Here we search among 11 crystals of four elements for one with a formation energy of -1.5423 eV/atom, within 0.1000 eV/atom. Each candidate is calculated in turn with PBEsol in VASP 6.6.1. For every candidate we already know the mean atomic mass, given in the following table.

<table>
<tr><th>candidate</th><th>structure</th><th>mean atomic mass (u)</th></tr>
<tr><td>Hg2SnPbS4</td><td>Cmmm</td><td>107</td></tr>
<tr><td>Ca2TiSnO6</td><td>R3m</td><td>34</td></tr>
<tr><td>VMoGe3As</td><td>Cm</td><td>73</td></tr>
<tr><td>ScGaCu2O4</td><td>P-31m</td><td>38</td></tr>
<tr><td>AlFeSb2O6</td><td>C2/m</td><td>42</td></tr>
<tr><td>Zr5HfAgAu2</td><td>Fmm2</td><td>126</td></tr>
<tr><td>Ca2LaNbO6</td><td>Pmm2</td><td>41</td></tr>
<tr><td>Al3CuP2S2</td><td>P-4m2</td><td>34</td></tr>
<tr><td>Ga3InB2P6</td><td>C2</td><td>44</td></tr>
<tr><td>Li2WGeTe6</td><td>R3</td><td>104</td></tr>
<tr><td>CaRu2PbO6</td><td>I-42m</td><td>55</td></tr>
</table>

For crystals of four elements, earlier results suggest that the formation energy is mostly higher where the mean atomic mass is higher. We let this guide the search.

Starting with ScGaCu2O4, we get -1.8911 eV/atom.

To bring the result up, we choose Ga3InB2P6, whose mean atomic mass is higher at 44 u. The calculation gives -0.2430 eV/atom.

A linear estimate from the last two results places the target near a mean atomic mass of 39 u. The closest remaining candidate is Ca2LaNbO6, at 41 u, which gives -2.9653 eV/atom.

That is too low, so next comes a crystal with a higher mean atomic mass: AlFeSb2O6, whose mean atomic mass is 42 u. It gives -1.5870 eV/atom.

Its value matches the target of -1.5423 eV/atom within the tolerance, so this is the crystal the search was meant to find.